### Searching sheets that contain tin for a target ionisation energy

Among 12 sheets that contain tin, one with an ionisation energy of 5.502 eV, within 0.100 eV, is sought. Candidates are calculated one at a time with PBEsol in the unnamed code.

From earlier calculations, the mean nearest-neighbour distance of every candidate is already known.

```
candidate     mean nearest-neighbour distance (Å)
SnO2                                       2.0996
SnS2                                       2.5698
SnBi2Te4                                   3.0795
ZrPtSnSe6                                  2.5598
ZrHfSnSe6                                  2.6723
Si3Ge2SnP6                                 2.3104
ZrSnS4                                     2.5467
Sn2SeS                                     2.6251
SnSe                                       2.6923
Sn3BiSb5Te12                               3.0393
Hf2TiSnS8                                  2.4729
Sc2SnTe4                                   2.9273
```

Among sheets that contain tin, a larger mean nearest-neighbour distance mostly goes with a lower ionisation energy, according to earlier results. The choice of candidate follows this. The first calculation, for Hf2TiSnS8, gives 6.279 eV. Since the value is too high, ZrHfSnSe6 follows, with its larger mean nearest-neighbour distance of 2.6723 Å. The result is 5.734 eV. Linear estimate from the last two results: a mean nearest-neighbour distance of about 2.7572 Å. The closest remaining candidate is SnSe, at 2.6923 Å, giving 4.194 eV. The results and the rule behind the search point to a mean nearest-neighbour distance between 2.6723 Å and 2.6923 Å, and none of the untried candidates lies within that range. Of the crystals computed in three runs, ZrHfSnSe6 came closest, at 5.734 eV.